# Which pressure gives Mg2Sn (antifluorite) the right mean nearest-neighbour distance

So, for Mg2Sn (antifluorite): which pressure brings its mean nearest-neighbour distance to 2.9177 Å, to within 0.0030 Å? We'll work it out with revPBE, using SIESTA. Keep in mind that the choices are 0, 1, 2 and 3 GPa. We can't do a run at any other setting.

Starting at 0 GPa, we get 2.9784 Å. We know that pressure usually brings the atoms closer together. With the current value too high, the sensible next step is 1 GPa, and that gives 2.9574 Å. The linear estimate from the last two runs puts the target at about 2.9 GPa. At 3 GPa, the nearest option, we get 2.9164 Å. So we're within the tolerance, and that ends the search.